The goal here is to find, among 9 crystals that contain zirconium, one with a band gap of 1.634 eV, within 0.200 eV. Candidates were calculated one after another with PBE in the unnamed code.

Below, each candidate is listed with its mean nearest-neighbour distance as found in earlier calculations.

\begin{tabular}{lrr}
\hline
candidate & structure & mean nearest-neighbour distance (Å) \\
\hline
ZrHfTi2S8 & Amm2 & 2.48 \\
ZrHfO4 & I4\_1/a & 2.07 \\
ZrP2S6 & P4\_2/m & 2.10 \\
ZrTiGe & Cmcm & 2.69 \\
SrZrAg2Te4 & Cmm2 & 2.84 \\
Zr3TiO8 & C222 & 2.02 \\
ZrHfSi2O8 & I-4m2 & 1.72 \\
Zr2SiGeO8 & Imm2 & 1.89 \\
ZrHfCN & P1 & 2.29 \\
\hline
\end{tabular}

The choice is guided by earlier results for crystals that contain zirconium. In these, crystals with a larger mean nearest-neighbour distance mostly have a smaller band gap.

The first candidate is ZrHfCN, whose band gap comes out at 0.000 eV. The value falls short, which points to a crystal with a smaller mean nearest-neighbour distance. Next is Zr2SiGeO8 (1.89 Å), giving 1.999 eV. A straight line through the last two results puts the target at a mean nearest-neighbour distance of about 1.96 Å. Of the crystals left, Zr3TiO8 comes nearest (2.02 Å), and it gives 2.930 eV. The result for Zr3TiO8 moved away from the target, against the rule of thumb, so the mean nearest-neighbour distance is not all that matters. The search continues. Since the value is too high, the next candidate should have a larger mean nearest-neighbour distance. That is ZrP2S6, at 2.10 Å, and it yields 1.536 eV. The search is finished: this is the crystal that was sought, found after four runs.